**Finding the strain along [001] under uniaxial stress that gives HfTi6N7 (C2/m) a target volume per atom**

At which strain along [001] under uniaxial stress does the volume per atom of HfTi6N7 (C2/m) reach 9.86 Å³, within 0.01 Å³? Calculations with r2SCAN in VASP 6.6.1 answer this. Calculations are available only at the following settings: -2.4, -1.6, -0.8 and 0 %.

The first run, at -1.6 %, gives 9.78 Å³. So far the result is too low. It is known that stretching a crystal usually gives it more volume. The search therefore continues with 0 % and obtains 9.86 Å³. Here the result meets the tolerance, and the search ends.